# Screening crystals of two elements for a target minimum direct gap

This search goes through 9 crystals of two elements to find one with a minimum direct gap of 4.78 eV within 0.10 eV. The calculations use revPBE in FLEUR, one crystal at a time. The crystal structures used here had been relaxed beforehand with PBE. Each candidate's mean atomic mass, which is known beforehand, is given below.

| candidate | structure | mean atomic mass (u) |
|---|---|---|
| SiGe3 | P-4m2 | 61.5 |
| Al2S3 | R-3c | 30.0 |
| TiO2 | P4_2/mnm | 26.6 |
| In2O3 | R-3c | 55.5 |
| NaS | P6_3/mmc | 27.5 |
| GaP | zinc blende | 50.3 |
| Al2O3 | C2/m | 20.4 |
| CaF2 | fluorite | 26.0 |
| La2O3 | P-3m1 | 65.2 |

Earlier results for crystals of two elements show that those with a higher mean atomic mass mostly have a smaller minimum direct gap. This guides the choice of the next candidate.

We start with Al2S3, which gives 2.80 eV.

That is below the target, so we choose Al2O3, whose mean atomic mass of 20.4 u is lower. It gives 4.84 eV.

This crystal is the one sought, and the search ends with two runs in total.